We look for a crystal with a bulk modulus of 29.56 GPa, allowing 4.00 GPa. There are 12 candidates, all crystals that contain tin. The calculations use PET-MAD-S 1.6 in UPET 0.3.1, one candidate at a time.

Earlier calculations provide the volume per atom. The table shows it for each candidate.

```
candidate      structure  volume per atom (Å³)
Sn5PbC6             P3m1                  16.5
Sn5C3               Pmm2                  19.6
MgSnBi2              R3m                  37.5
Sn2Pb4TeSe2S3         Cm                  28.9
CuAuPdSn2           P3m1                  18.9
Hg2Sn2Te3Se         C2/m                  29.2
CuAuSnSb            P3m1                  21.1
SiGe3Sn2            Imm2                  26.1
Tl2SnAs2S6           P-3                  26.1
Ti4PdPt3Sn4        P-43m                  19.7
In2Ag7Au2Sn         Amm2                  19.1
Si7GeSn2            Imm2                  23.0
```

Among crystals that contain tin, earlier results link volume per atom and bulk modulus. A larger volume per atom mostly means a lower bulk modulus. We pick candidates on that basis.

Start with Sn5PbC6. The result is 120.39 GPa. The value is too high. A larger volume per atom should help, so we try Hg2Sn2Te3Se (29.2 Å³). It gives 43.83 GPa. This is too high, so we need a larger volume per atom. MgSnBi2 has 37.5 Å³. Its result is 29.00 GPa. This is the crystal we were looking for.